Goal: a density of 5.406 g/cm³ (within 0.020 g/cm³) for Ge8Se7S (Pm), reached by changing the biaxial strain in the (001) plane. Calculations were done with rev-vdW-DF2 in VASP. Calculations could be set up at -2.4, -1.2, 0, +1.2 and +2.4 % and at no other settings.

The first run, at 0 %, gave 5.195 g/cm³.
Because stretching a crystal usually lowers its density and the last result was too low, the next setting followed directly: −1.2 %. Its run gave 5.301 g/cm³.
A linear estimate from the last two runs gave about −2.4 %. At −2.4 %, the nearest available setting, the result was 5.414 g/cm³.
With that, the target was met and the search was closed.